## Tuning the volume per atom of Mg10GaTl (C2) through the biaxial strain in the (001) plane

I looked for the biaxial strain in the (001) plane at which Mg10GaTl (C2) has a volume per atom of 21.971 Å³, within 0.040 Å³. The runs used PBE in SIESTA. We can only run it at -4.5, -3, -1.5 and 0 %.

The starting point was 0 %, which gave 22.566 Å³. The value is too high. From physics, stretching a crystal usually gives it more volume. So the next run uses -1.5 %. The result is 22.224 Å³. A straight line through the two latest results hits the target near -2.6 %. The nearest setting is -3 %, and there the result was 21.983 Å³. This lies within the tolerance of the target. The search took three runs.

Below is each run I described, in the same order.

| strain (%) | volume per atom (Å³) |
|---|---|
| 0 | 22.566 |
| -1.5 | 22.224 |
| -3 | 21.983 |